Among 12 point defects in crystals that contain thorium, we look for one with a maximum gap near the Fermi level of 2.87 eV, within 0.10 eV, calculating each candidate separately with r2SCAN in the unnamed plane-wave code. The table lists the distance to the site's neighbours of each candidate, taken from earlier calculations.

```
candidate	crystal structure	defect	mean distance to neighbours (Å)
ThGeO4	I4_1/amd	Ta-doped, cell of 36 atoms	2.24
ThS2	Pnma	I-doped, cell of 24 atoms	3.31
ThO2	fluorite	H-doped, cell of 24 atoms	2.45
Th2BrN2Cl	P2_1/m	Te-doped, cell of 24 atoms	3.64
Th2SiGeO8	I-4m2	B-doped, cell of 48 atoms	1.49
ThTi2O6	C2/c	Hf-doped, cell of 36 atoms	2.07
ThSiO4	I4_1/amd	La-doped, cell of 48 atoms	2.48
ThPdSn	half-Heusler	La-doped, cell of 24 atoms	3.01
ThSnI6	P-31c	Y-doped, cell of 32 atoms	3.04
ThPtSn	half-Heusler	Zr-doped, cell of 24 atoms	2.79
ThHf2O6	P-31m	5.56% N	2.25
ThSeO	P4/nmm	Te-doped, cell of 24 atoms	3.33
```

The choice here is guided by earlier results for point defects in crystals that contain thorium: a larger distance to the site's neighbours mostly comes with a smaller maximum gap near the Fermi level.

Calculating Y-doped ThSnI6 first gives a maximum gap near the Fermi level of 2.06 eV.

Since the value is too low, we turn to Zr-doped ThPtSn, with a smaller distance to the site's neighbours of 2.79 Å. The result is 0.86 eV.

Against expectation, Zr-doped ThPtSn gives a value further from the target, so the distance to the site's neighbours is only part of the picture. The search continues. Since the value is too low, we turn to Hf-doped ThTi2O6, with a smaller distance to the site's neighbours of 2.07 Å. The result is 3.69 eV.

A linear estimate based on the last two results points to a distance to the site's neighbours of about 2.28 Å, and ThHf2O6 with 5.56% N, the nearest remaining candidate at 2.25 Å, yields 2.91 eV.

That matches the target of 2.87 eV, so this is the crystal that was sought.